The search covers 12 crystals that contain oxygen, with a target volume per atom of 9.51 Å³ and a tolerance of 0.20 Å³. The volume per atom of one candidate at a time is calculated with SevenNet-0 in SevenNet.

The candidates and their known mean atomic mass are as follows.

```
candidate     structure  mean atomic mass (u)
SiO2           I4_1/amd                 20.03
Y2SiGeO7             Pm                 35.50
ZnBeO2             P3m1                 26.60
CuO            wurtzite                 39.77
Ba2NbSnO6        P4/mmm                 58.23
HfTiO4             P2/c                 48.39
BaNaTiBiO6        F-43m                 51.32
In2Os2O7          Fd-3m                 65.64
ZrTi2Pb3O9       P4/mmm                 63.50
Li5TaO5            C2/m                 26.88
LaTa3Pb3O12         R3m                 78.70
Sr2Ti2As2OF2     I4/mmm                 52.76
```

The choice of candidates follows a trend seen in earlier results for crystals that contain oxygen, where a higher mean atomic mass mostly goes with a larger volume per atom.

1. The first candidate is BaNaTiBiO6, with a calculated volume per atom of 13.87 Å³.
2. With the result too high, the search turns to a lower mean atomic mass. SiO2, with 20.03 u, gives 8.75 Å³.
3. The linear estimate from the last two results is a mean atomic mass of about 24.67 u. ZnBeO2, with 26.60 u, is the nearest remaining candidate. Its result is 9.62 Å³.

This crystal therefore meets the criterion, and the search stops after three runs.